Finding the thickness of a film with (0001) faces that gives Te (P3_221) a chosen mean nearest-neighbour distance

Using VASP 6.6.1 with LDA, we search for the thickness of a film with (0001) faces giving Te (P3_221) a mean nearest-neighbour distance of 2.5937 Å, within 0.0100 Å. The available settings are 4, 9.9, 15.9 and 21.8 Å, and runs are limited to these.

The first run, at 15.9 Å, gives 2.8431 Å. This lies above the target. A second run at 21.8 Å sets the direction and gives 2.8805 Å. Turning back to the other side, a run at 9.9 Å returns 2.8057 Å. Going further in the same direction, 4 Å returns 2.5927 Å. The target of 2.5937 Å is thus met within the tolerance after four runs.